### The bulk modulus of InCuO2 (R-3m) as a function of share of In replaced by Sc

We want to find the share of In replaced by Sc at which InCuO2 (R-3m) has a bulk modulus of 137.68 GPa, to within 1.00 GPa. The calculations use MACE-MPA-0 in MACE 0.3.16. Calculations can be done at 0, 33.3, 66.7 and 100 % and at no other settings.

The first run, at 33.3 %, gives 119.76 GPa. The value is too low, and one run alone does not show the direction, so we add a run at 66.7 %. Result: 126.05 GPa. Right direction, too small a step. Going on to 100 % gives 137.77 GPa. This lands close enough to 137.68 GPa, and we stop. For exactly 137.68 GPa, interpolation between the runs gives about 99.7 %.

For reference, every run from this section is collected in the following table, from first to last.

| share replaced (%) | bulk modulus (GPa) |
|---|---|
| 33.3 | 119.76 |
| 66.7 | 126.05 |
| 100 | 137.77 |